# Finding the strain along [010] under uniaxial stress at which MgSiN2 (Pna2_1) reaches a wanted band gap

At which strain along [010] under uniaxial stress does the band gap of MgSiN2 (Pna2_1) reach 4.239 eV, within 0.007 eV? We answer this with PBE+D3(BJ) calculations in VASP. Runs can be performed at -1.2, 0, +1.2 and +2.4 %, but not at any intermediate setting.

Starting at +2.4 %, we obtain 4.140 eV. Starting from an extreme setting, the first result came out too low. This leaves the settings on one side only, and the next run, with +1.2 %, yields 4.179 eV. The last two runs suggest, on a straight line, a setting of about −0.6 %. We use −1.2 % and get 4.256 eV. We narrow the range between −1.2 % and +1.2 % with a run at 0 %, which gives 4.219 eV. No available setting meets the tolerance. The neighbours −1.2 % and 0 % bracket the target of 4.239 eV, and −1.2 % comes closest at 4.256 eV. Linear interpolation puts the target near −0.6 %.